Search for a wanted band gap among films that contain tellurium

Among 8 films that contain tellurium, the task is to find one with a band gap of 0.942 eV, within 0.060 eV. The band gap is calculated with PBEsol+D3 in SIESTA, one candidate at a time. The following table gives the mean nearest-neighbour distance of the candidates, based on earlier calculations.

```
candidate,crystal structure,film,mean nearest-neighbour distance (Å)
HgCdTe2(100),Pmn2_1,4.6 Å,2.75
CdTe(110),zinc blende,18.4 Å,2.77
Hg5TeSe4(100),I-4m2,8.8 Å,2.63
Zn2TeSe(10-10),–,"7 Å, Se at the surface",2.46
Zn3Te2Se(11-20),P3m1,4.3 Å,2.50
HgTe(10-10),wurtzite,12.0 Å,2.77
ZnHg2Te3(010),Imm2,6.9 Å,2.71
ZnTe(10-10),–,"7 Å, Te at the surface",2.58
```

Earlier results for films that contain tellurium show that those with a larger mean nearest-neighbour distance mostly have a smaller band gap. This guides the choice of candidates.

Starting with ZnHg2Te3(010), the calculated band gap is 1.339 eV. That is too high. A candidate with a larger mean nearest-neighbour distance is needed, so HgTe(10-10) (2.77 Å) comes next and gives 0.908 eV. This is the crystal the search was looking for.